The task is to find, among 13 crystals of four elements, one whose minimum direct gap is 0.477 eV to within 0.080 eV. Each candidate is calculated separately with LDA in GPAW. The structures used here come from an earlier relaxation with rev-vdW-DF2. Each candidate's mean atomic mass is already available, as the table shows.

| candidate | mean atomic mass (u) |
|---|---|
| TiPbSO2 (Pmm2) | 63.83 |
| WMo3Te6Se2 (Cm) | 116.27 |
| ZnPbNCl (P3m1) | 80.51 |
| MoSiN2F4 (Amm2) | 28.51 |
| LaAgNCl (R3m) | 74.06 |
| Pt2Sn2SeS7 (P3m1) | 77.58 |
| GeSnSb4Te8 (P2/m) | 121.37 |
| Sn3Pb5TeSe7 (Pm) | 129.53 |
| GeSnTeSe (Pm) | 99.48 |
| GaInBr2Cl2 (C2/m) | 69.21 |
| Al2B2PN3 (Pmm2) | 18.57 |
| Y2GeSb2Te7 (P3m1) | 115.60 |
| Sn2SbS2I3 (Cmc2_1) | 100.50 |

For crystals of four elements, earlier results show that mean atomic mass and minimum direct gap mostly move in opposite directions: a higher mean atomic mass usually means a smaller minimum direct gap. The choice follows from this.

The first candidate is LaAgNCl, with a minimum direct gap of 2.179 eV.

To bring the value down, we pick a crystal whose mean atomic mass is higher: Sn3Pb5TeSe7, at 129.53 u. The result is 0.238 eV.

A straight line through the last two results puts the target at a mean atomic mass of about 122.70 u. Among the remaining candidates, GeSnSb4Te8 comes nearest, with 121.37 u, and gives 0.175 eV.

The result for GeSnSb4Te8 moved away from the target, against the rule of thumb, so the mean atomic mass is not all that counts. The search continues. To bring the value up, we pick a crystal whose mean atomic mass is lower: GeSnTeSe, at 99.48 u. The result is 0.533 eV.

This is the crystal we were looking for, so the search ends here.